## What pressure gives Ta3NbRu4 (Pmmm) the lattice parameter c we are after

The question was at which pressure the lattice parameter c of Ta3NbRu4 (Pmmm) reaches 6.700 Å, to within 0.003 Å. I've tried to answer it with PBEsol calculations in Quantum ESPRESSO. The set-up only allows runs at 0, 1.5, 3 and 6 GPa, so I can't check any intermediate values.

I started at 0 GPa, which gave 6.757 Å. So far the value had come out too high. As pressure usually shortens the lattice parameters, the sensible next step was 3 GPa, and that run gave 6.727 Å. Drawing a straight line through the last two results gives about 5.7 GPa for the target. The closest setting I could use was 6 GPa, and there the result was 6.699 Å. That falls within the tolerance, so no further runs were needed.